Question: which of 12 crystals that contain phosphorus has a minimum direct gap of 4.0 eV, within 0.2 eV? The minimum direct gap is calculated with TPSS in VASP, one candidate at a time. The geometries come from a prior relaxation with r2SCAN. For all candidates, the mean atomic mass is already available:

| candidate | structure | mean atomic mass (u) |
|---|---|---|
| AlB3P2N2 | Cm | 19 |
| Al3P2N | P3m1 | 26 |
| K4ZnP2 | C222_1 | 41 |
| AlPO4 | C222_1 | 20 |
| BaCd2P2 | P-3m1 | 85 |
| CsZn4P3 | P4/mmm | 61 |
| Li14P2N6O3 | P-3 | 12 |
| Ga2AsP | R3m | 61 |
| MgSiP2O8 | Amm2 | 20 |
| GaIn5SbP5 | Pmm2 | 77 |
| KNiPS4 | P4_2/mnm | 37 |
| NaSnP | P6_3mc | 58 |

For crystals that contain phosphorus, a higher mean atomic mass has mostly gone with a smaller minimum direct gap in earlier results, and the choice follows this.

1. The search starts with CsZn4P3, which gives 0.2 eV.
2. Too low, so next a crystal with a lower mean atomic mass: Li14P2N6O3, at 12 u. It gives 4.1 eV.

That is the crystal we were looking for, found after two runs.